We want to know at what strain along [001] under uniaxial stress the mean nearest-neighbour distance of HfTi3Si4 (Pmmm) comes to 2.6021 Å, give or take 0.0010 Å. To find out, we run PBEsol in the unnamed code. Calculations are limited to this set: -2.25, -1.5, -0.75 and 0 %.

Our starting point is -0.75 %, with a result of 2.6156 Å.

We know that stretching a crystal usually moves its atoms apart. With the current value too high, that points towards -2.25 %, and the run there gives 2.6027 Å. This is within the tolerance of the target, so the search stops here.